We searched 14 germanium-doped crystals for one with a maximum gap near the Fermi level of 1.488 eV, to within 0.090 eV. Candidates were calculated one after the other with r2SCAN+D3(BJ)-ATM in the unnamed code.

The table below gives the distance to the site's neighbours for each candidate, as obtained in earlier calculations.

```
candidate	crystal structure	defect	mean distance to neighbours (Å)
GaIn2As3	Imm2	Ge-doped, cell of 30 atoms	2.52
CdCN2	R-3m	Ge-doped, cell of 64 atoms	1.67
Al3Tl3TeSe5	Cm	Ge-doped, cell of 36 atoms	2.69
SrTiO3	cubic perovskite	Ge-doped, cell of 40 atoms	1.91
Al3InO6	R3	Ge-doped, cell of 40 atoms	2.04
In2Si2O7	Fd-3m	Ge-doped, cell of 44 atoms	1.88
SrBi2O6	P-31m	Ge-doped, cell of 27 atoms	1.90
ScZnInO4	R3m	Ge-doped, cell of 28 atoms	1.99
Ga4AsP3	Amm2	Ge-doped, cell of 32 atoms	2.41
GaS	P6_3/mmc	Ge-doped, cell of 32 atoms	2.32
AlN	wurtzite	Ge-doped, +2.4% biaxial strain in the (0001) plane, cell of 48 atoms	2.28
CdSnO3	Pnma	Ge-doped, cell of 40 atoms	1.94
ZnCu2SiS4	Pmn2_1	Ge-doped, cell of 32 atoms	2.24
Sc4C3	I-43d	Ge-doped, cell of 28 atoms	2.50
```

Earlier results for germanium-doped crystals show that those with a larger distance to the site's neighbours mostly have a smaller maximum gap near the Fermi level. We use this to guide the choice of candidates.

The search begins with Ge-doped GaS. Its maximum gap near the Fermi level is 0.559 eV. Too low a value calls for a smaller distance to the site's neighbours. The next candidate is Ge-doped Al3InO6, at 2.04 Å, and it gives 3.623 eV. A linear estimate from the last two results places the target near a distance to the site's neighbours of 2.24 Å. The closest remaining candidate is Ge-doped ZnCu2SiS4, at 2.24 Å, which gives 1.493 eV. That matches the target of 1.488 eV, so this is the crystal sought, found after three runs.